### Finding the biaxial strain in the (010) plane that gives SiGe (Pmma) the wanted volume per atom

So, for SiGe (Pmma), we're looking for the biaxial strain in the (010) plane where the volume per atom comes out at 20.393 Å³, within 0.040 Å³. Each run is a PBEsol calculation in VASP. The runs available to us cover -3, -2, -1 and 0 %, and nothing in between.

We start at 0 % and get 21.277 Å³. Here is the reasoning. The value is too high, and stretching a crystal usually gives it more volume. Following that, we pick -2 % and get 20.659 Å³. Drawing a straight line through these two points, the target falls at roughly -2.9 %. We go to -3 %, the closest setting we can use, and get 20.399 Å³. So we are within the tolerance of the target and can stop here.